This search covers 17 crystals of space group P6_3/mmc. The aim is a band gap of 1.014 eV, with a tolerance of 0.100 eV, and the band gap is computed with HSE06 in VASP for one candidate at a time. Before these calculations, the structures had already been relaxed with r2SCAN. The candidates and their known mean atomic mass are listed in the table.

| candidate | mean atomic mass (u) |
|---|---|
| BaTaO3 | 73 |
| AlAuO2 | 64 |
| ZnWN2 | 69 |
| NaTaO2 | 59 |
| BaCuSb | 108 |
| CaCuAs | 60 |
| Li3Sb | 36 |
| MgSe2 | 61 |
| SrO | 52 |
| TlSe | 142 |
| BaPdS3 | 68 |
| GaInS3 | 56 |
| BiTe | 168 |
| AlCuS2 | 39 |
| AlAgO2 | 42 |
| SrIn2As2 | 93 |
| AlCuO2 | 31 |

A useful guide comes from earlier results for crystals of space group P6_3/mmc: where the mean atomic mass is higher, the band gap is mostly smaller.

A first run for TlSe yields 0.000 eV. Since the value is too low, we picked BaCuSb, which has a lower mean atomic mass of 108 u. The result is 0.203 eV. This falls short of the target. A candidate with a lower mean atomic mass is needed, and SrIn2As2, with a mean atomic mass of 93 u, gives 0.167 eV. Here the rule of thumb fails. SrIn2As2 moves away from the target, so more than the mean atomic mass matters. Since the value is too low, we picked ZnWN2, which has a lower mean atomic mass of 69 u. The result is 0.956 eV. This crystal meets the target within the tolerance, so no further candidates were needed after four runs.